The aim here is to find the biaxial strain in the (0001) plane at which the volume per atom of Zn5Se4S (R3m) reaches 21.99 Å³, to within 0.03 Å³. This was done with calculations using PBEsol in VASP. Because the available runs cover just -0.5, 0, +0.5 and +1 %, the question can only be answered to the resolution of these settings.

The search began with a run at 0 %, giving 21.75 Å³.

It is known that stretching a crystal usually gives it more volume. As the result up to this point was too low, this pointed towards +1 %, which gave 22.04 Å³.

With the target between the results for 0 % and +1 %, a run at +0.5 % was the obvious next step. It gives 21.90 Å³.

None of the available settings met the tolerance. The target, 21.99 Å³, lies between the results for +0.5 % and +1 %, two neighbouring settings, and +1 % comes closest with 22.04 Å³. Drawing a straight line between the two results gives an estimate of about +0.82 % for the target.